Which of the crystals of space group P4/nmm that contain selenium has the wanted density

We look for a crystal among 9 crystals of space group P4/nmm that contain selenium whose density is 4.457 g/cm³, to within 0.200 g/cm³. Candidates are calculated one by one with PBE in VASP 6.6.1. The table below gives the mean atomic mass of every candidate, which is known beforehand.

```
candidate  mean atomic mass (u)
SnPbSe2                  120.96
CuBiSeO                   91.87
SrAgSeBr                  88.59
Sr2SeS                    71.57
SrAgSeCl                  77.48
Ta2Se                    146.96
RbKSeBr6                  75.88
Mg2TeSe                   63.80
SrAgSeF                   73.36
```

Earlier results for crystals of space group P4/nmm that contain selenium show that those with a higher mean atomic mass mostly have a higher density. This guides the choice of the next candidate.

1. We start with SnPbSe2. Its density is 6.935 g/cm³.
2. The value is too high, which points to a lower mean atomic mass. The next choice, CuBiSeO at 91.87 u, yields 8.576 g/cm³.
3. The rule of thumb fails for CuBiSeO, whose result lies further from the target. So the mean atomic mass is not the only thing that counts. We continue the search. Since the result exceeds the target, the next choice is Mg2TeSe, whose mean atomic mass of 63.80 u is lower. It yields 4.433 g/cm³.

The search therefore ends with this crystal.